A screen of crystals of space group P6_222 for a chosen Debye temperature

Which of 11 crystals of space group P6_222 has a Debye temperature of 570.1 K, within 20.0 K? The Debye temperature is calculated for one candidate at a time with r2SCAN in the unnamed code.

The table below lists the mean nearest-neighbour distance of each candidate, taken from earlier calculations.

\begin{tabular}{lr}
\hline
candidate & mean nearest-neighbour distance (Å) \\
\hline
VSi2 & 2.4715 \\
WSi2 & 2.5629 \\
MoPb2 & 2.9694 \\
TaSi2 & 2.5663 \\
MoSn2 & 2.8973 \\
NbPb2 & 3.0035 \\
NbGe2 & 2.6693 \\
WGe2 & 2.6488 \\
MoSi2 & 2.5549 \\
ZnTe & 2.6911 \\
NbSi2 & 2.5757 \\
\hline
\end{tabular}

For crystals of space group P6_222, earlier results indicate that the Debye temperature is mostly lower where the mean nearest-neighbour distance is larger. The search uses this to decide which candidate to try.

The first candidate is VSi2, with a calculated Debye temperature of 826.7 K.

The result is above the target. The search therefore moves to a crystal with a larger mean nearest-neighbour distance, ZnTe (2.6911 Å), which gives 247.7 K.

The last two results, joined by a straight line, meet the target at a mean nearest-neighbour distance of about 2.5688 Å. Of the remaining crystals, TaSi2 (2.5663 Å) is closest. It gives 559.8 K.

This crystal is the one that was looked for, so the search ends here.